Task: find which of 14 crystals of space group Fm-3m that contain oxygen has a lattice parameter a of 7.8535 Å, within 0.0300 Å. The lattice parameter a is calculated for one candidate at a time, with PET-OMat-S in UPET. The mean atomic mass of each candidate is already known:

```json
[
  {"candidate": "CoPb2TeO6", "mean atomic mass (u)": 69.7},
  {"candidate": "Y2AlFeO6", "mean atomic mass (u)": 35.7},
  {"candidate": "Ba2ZrTiO6", "mean atomic mass (u)": 51.0},
  {"candidate": "Sr2GaBiO6", "mean atomic mass (u)": 55.0},
  {"candidate": "Ba2ZrFeO6", "mean atomic mass (u)": 51.8},
  {"candidate": "Ca2CoWO6", "mean atomic mass (u)": 41.9},
  {"candidate": "Ba2CoWO6", "mean atomic mass (u)": 61.3},
  {"candidate": "Sr2TaAlO6", "mean atomic mass (u)": 47.9},
  {"candidate": "SrSnBi2O6", "mean atomic mass (u)": 72.0},
  {"candidate": "Sr2CoWO6", "mean atomic mass (u)": 51.4},
  {"candidate": "KBaV2O6", "mean atomic mass (u)": 37.4},
  {"candidate": "Ba2YNbO6", "mean atomic mass (u)": 55.2},
  {"candidate": "Ba2LaFeO6", "mean atomic mass (u)": 56.5},
  {"candidate": "K2TaNbO6", "mean atomic mass (u)": 44.8}
]
```

In earlier results for crystals of space group Fm-3m that contain oxygen, mean atomic mass and lattice parameter a mostly rise together. A higher mean atomic mass points to a larger lattice parameter a. The next candidate is picked on that basis.

First candidate: Ba2CoWO6. Its lattice parameter a is 8.2306 Å.

Too high, so we look for a lower mean atomic mass. Sr2TaAlO6 has 47.9 u. It gives 7.8613 Å.

This is the crystal in question, and the search is done.